## A target Debye temperature among crystals of three elements

Among 14 crystals of three elements, we look for one whose Debye temperature is 550.0 K, allowing 10.0 K. Each candidate's Debye temperature is calculated in turn using MACE-MPA-0 in MACE 0.3.16.

For reference, the table lists the mean nearest-neighbour distance of each candidate, taken from earlier calculations.

| candidate | mean nearest-neighbour distance (Å) |
|---|---|
| CdCu5O6 (Cm) | 1.9726 |
| Hf3C2N (P-3m1) | 2.2801 |
| ZrTi4N5 (I4/m) | 2.0988 |
| Pt4SiGe3 (I4mm) | 2.4854 |
| Al6Ni3Ag (P-3m1) | 2.4852 |
| Ce2CuO4 (I4/mmm) | 2.1981 |
| Zn2Ni5Cu (I4/mmm) | 2.5323 |
| MgSb2O6 (Cmmm) | 1.9765 |
| ZrCu2Ag (Heusler) | 2.7541 |
| HfSiO4 (Cmmm) | 1.8483 |
| MgNb2S4 (Pnnm) | 2.4886 |
| Pt6Si3Ge (C2/m) | 2.5005 |
| Sc2Ti2S7 (C2/m) | 2.3489 |
| Al2InN3 (P3m1) | 1.9295 |

For crystals of three elements, earlier results indicate that the mean nearest-neighbour distance and the Debye temperature mostly move in opposite directions, with a larger mean nearest-neighbour distance going with a lower Debye temperature. We let this guide the search.

1. The search starts with Pt6Si3Ge, for which the result is 273.6 K.
2. The value is too low. A smaller mean nearest-neighbour distance should help, so we take MgSb2O6, whose mean nearest-neighbour distance is 1.9765 Å, and obtain 559.3 K.

This crystal satisfies the target of 550.0 K, which ends the search.